This search aims to identify, among 14 crystals of three elements, one whose effective hole mass equals 0.65 mₑ within 0.04 mₑ. The effective hole mass of each candidate is computed individually with r2SCAN+rVV10 in VASP.

The table below lists the band gap of each candidate, as obtained in earlier calculations.

```
candidate,structure,band gap (eV)
CrWO6,Amm2,1.203
Pb2SeS,P4mm,0.478
LiInO2,I4_1/amd,2.555
Sn8Se5S3,P1,0.857
In2AsP,P-4m2,0.560
W3Te4Se2,P3m1,0.427
Mg2TeS,P-4m2,2.130
MoTeSe,P6_3mc,0.802
InHO2,Pmn2_1,2.573
TiPt2S6,P-31m,0.921
BePbS2,P-6m2,1.373
SiPbC2,P-4m2,1.082
Sn2TeSe,Pmn2_1,0.558
B3PN2,Cmcm,1.079
```

For crystals of three elements, the effective hole mass is mostly larger where the band gap is larger, according to earlier results. This relation informs the selection.

Beginning with CrWO6, the calculation yields an effective hole mass of 1.48 mₑ.

Because the result lies above the target, the choice falls on a crystal with a smaller band gap, namely W3Te4Se2 (0.427 eV). The calculated value is 0.63 mₑ.

This crystal is therefore the one sought, and the search ends here.